The following question is considered: at which biaxial strain in the (0001) plane is a band gap of 1.047 eV obtained for Ga4Se3S (P3m1), within 0.040 eV? It is answered by calculations with optB86b-vdW in VASP. All calculations were performed on structures that had been relaxed with PBE+D3(BJ) beforehand. The settings open to calculation are restricted to -2, -1, 0, +1 and +2 %.

The search is begun at 0 %, where 0.833 eV is obtained. This falls short of the target, but one run alone does not reveal how the value responds to the setting. A second run at -1 % gives 1.061 eV. With this result the target of 1.047 eV is reached within the tolerance, and the search is ended. Interpolation between the runs places the exact value of 1.047 eV at about -0.94 %.